One of 8 crystals of space group R-3 is wanted whose net spin moment per atom is 0.59 μB within 0.02 μB. The net spin moment per atom comes from r2SCAN runs in GPAW, one crystal per run.

The candidates and their volumes per atom, as obtained in earlier calculations:

<table>
<tr><th>candidate</th><th>volume per atom (Å³)</th></tr>
<tr><td>NaSc2FeO6</td><td>11.48</td></tr>
<tr><td>MnSnO3</td><td>12.07</td></tr>
<tr><td>NaY2FeO6</td><td>11.72</td></tr>
<tr><td>NiSnO3</td><td>11.08</td></tr>
<tr><td>CuSnO3</td><td>11.27</td></tr>
<tr><td>TiCoO3</td><td>10.24</td></tr>
<tr><td>MnZnC2O6</td><td>9.82</td></tr>
<tr><td>MgMn4S6</td><td>17.69</td></tr>
</table>

Among crystals of space group R-3, a larger volume per atom has mostly gone with a smaller net spin moment per atom in earlier results, and the search uses this.

The calculation for CuSnO3, the first candidate, yields 0.20 μB.

The value falls short of the target, so the next candidate has a smaller volume per atom. TiCoO3, at 10.24 Å³, gives 0.60 μB.

This crystal is the one sought, and the search ends here.